# Which of the crystals of space group R3m has the wanted elastic constant C33?

Here it is shown how one of 11 crystals of space group R3m can be found with an elastic constant C33 within 10.0 GPa of 67.4 GPa. Each calculation is made with PET-MAD-S 1.6 in UPET and covers a single candidate. Earlier calculations have provided the mean nearest-neighbour distance of all candidates. They are collected in the following table.

```
candidate,mean nearest-neighbour distance (Å)
GaB6Sb2As5,2.11
BaHfGeCl,2.86
TaSiC2,1.95
In5As4N,2.49
GaIn4As2N3,2.23
Zn7Se3S4,2.36
TiWBC,2.19
In5Sb3PN,2.55
Hf2Si3C5,1.94
K2Ga3Cd3,2.96
In4SbAs2P,2.63
```

Earlier results for crystals of space group R3m show that those with a larger mean nearest-neighbour distance mostly have a lower elastic constant C33. This is used to guide the choice of the next candidate. To begin with, the elastic constant C33 of In5As4N is calculated. It is 126.7 GPa. The value is too high. The next candidate is therefore In5Sb3PN, whose mean nearest-neighbour distance of 2.55 Å is larger, and 103.7 GPa is found for it. A larger mean nearest-neighbour distance should bring the value down, so In4SbAs2P is chosen, with 2.63 Å. Its result is 102.3 GPa. The result lies above the target. For this reason BaHfGeCl is taken next, as its mean nearest-neighbour distance is larger (2.86 Å). A value of 75.1 GPa is obtained. The target, 67.4 GPa, is met within the tolerance, so the search ends with this crystal after four runs.